Screening films that contain oxygen for a target electron affinity

Which of 10 films that contain oxygen has an electron affinity of 3.05 eV, to within 0.09 eV? To answer this, candidates are calculated one after another with SCAN, using VASP 6.6.1. Structural relaxation had been carried out in advance with PBEsol, and the resulting geometries were used as given. Earlier calculations provide the band gap for every candidate, as set out in the following table.

```
candidate       crystal structure    film  band gap (eV)
KIO3(100)                  P2_1/m   8.3 Å           3.82
YNbO4(001)                   P2/c   7.9 Å           3.97
NbNO(100)                  I4_1md   3.9 Å           2.19
MgSnO3(0001)                  R-3  18.8 Å           3.47
LiIO3(10-10)                 P6_3   9.4 Å           4.23
MgTa2O6(001)             P4_2/mnm  18.4 Å           3.05
MgWO4(110)               I4_1/amd   7.1 Å           4.20
MgO(001)                rock salt  10.5 Å           4.22
HfTiO4(110)                I4_1md   4.7 Å           4.24
SiGeSn2O8(010)               Cmm2   9.6 Å           1.10
```

Among films that contain oxygen, earlier results indicate that a larger band gap mostly goes with a smaller electron affinity. The selection of candidates is guided accordingly. The search started from LiIO3(10-10), for which the calculated electron affinity is 2.57 eV. Since the value falls short of the target, the next candidate was chosen with a smaller band gap. This is KIO3(100), at 3.82 eV, and the result was 2.74 eV. The last two results, taken on a straight line, point to a band gap of approximately 3.07 eV. This is best matched among the remaining crystals by MgTa2O6(001), with 3.05 eV. The result was 4.75 eV. A straight line through the last two results places the target at a band gap of about 3.70 eV. Of the remaining candidates, MgSnO3(0001) comes nearest, at 3.47 eV, and it gave 3.04 eV. As this agrees with the target of 3.05 eV, the crystal in question is the one sought, found after four runs.